At which strain along [0001] under uniaxial stress does the minimum direct gap of Li4TaNb2BiO12 (R3) come to 1.982 eV, within 0.020 eV? We answered this with optB88-vdW calculations in VASP. The structures used here had been relaxed with PBEsol. Only -3, -1.5, 0, +1.5 and +3 % are available as settings for the runs.

The run at 0 % gives 2.100 eV.

The value is too high, and one run does not show which way to go. A run at -1.5 % gives 2.159 eV.

The linear estimate is +3.0 %. The nearest setting we can use is +3 %. It gives 1.952 eV.

Between 0 % and +3 % the result crosses the target, so the next setting is +1.5 %. It gives 2.031 eV.

+1.5 % and +3 % are adjacent settings, and the target of 1.982 eV falls between their results. Neither result lies within the tolerance. The search therefore ends without a match. The nearest result is 1.952 eV, from +3 %. By linear interpolation, the target would be reached near +2.4 %.